The task was to find which of 13 crystals that contain germanium had a maximum zone-centre phonon frequency without LO shift of 285.3 cm⁻¹, within 20.0 cm⁻¹. The maximum zone-centre phonon frequency without LO shift was calculated with rev-vdW-DF2 in CP2K for one candidate at a time.

For each candidate, the volume per atom was known from earlier calculations. The values were as follows.

```
candidate,structure,volume per atom (Å³)
GeSn4C3,Amm2,19.90
SiGe3,C2/m,23.00
CsGeBr3,cubic perovskite,34.39
TaGe2,I4/mmm,16.66
AlGeTe3,P-31m,30.71
Cs2GeSnBr2Cl4,I4/mmm,34.13
Ge2SeS,R-3m,21.80
CdGeP2,I-42d,23.24
Rb2Ge2I3Cl3,Pmmm,35.89
GeSb2Te2Se2,R3m,29.21
TiGeO3,R-3,14.25
CoGe,P2_13,12.56
GeSb4Te7,P-3m1,32.92
```

For crystals that contain germanium, earlier results had shown that a larger volume per atom mostly went with a lower maximum zone-centre phonon frequency without LO shift. The next candidate was chosen with this in mind.

The first candidate was GeSn4C3, with a calculated maximum zone-centre phonon frequency without LO shift of 524.4 cm⁻¹. This was too high, so a crystal with a larger volume per atom was chosen next: AlGeTe3, whose volume per atom was 30.71 Å³. It gave 278.8 cm⁻¹. This matched the target of 285.3 cm⁻¹, and the search was stopped.